Candidate search for a given volume per atom among crystals of space group Pm

Target: a volume per atom of 9.60 Å³, within 0.70 Å³, among 13 crystals of space group Pm. Candidates are calculated one at a time with PBE in VASP. The mean atomic mass of each candidate is already known:

```
candidate  mean atomic mass (u)
AlGa3N2                      44
BeSn2S3                      57
Si                           28
SrScH6                       17
Ta5F2                       135
Sc3AlP                       39
La3YO6                       60
BeB                          10
Ca2Sn2N                      66
AlNi                         43
SiC                          20
SnPb5Se6                    136
In5Sb3As2                   109
```

Among crystals of space group Pm, a higher mean atomic mass mostly goes with a larger volume per atom, according to earlier results. The search uses this. First candidate: AlNi. Its volume per atom is 12.11 Å³. A candidate with a lower mean atomic mass should bring the value down. The next one is Si, whose mean atomic mass is 28 u, and it gives 20.25 Å³. The result for Si moved away from the target, against the rule of thumb. Mean atomic mass is not all that counts. The search continues. A candidate with a lower mean atomic mass should bring the value down. The next one is SrScH6, whose mean atomic mass is 17 u, and it gives 9.23 Å³. This crystal matches the target of 9.60 Å³. The search ends after three runs.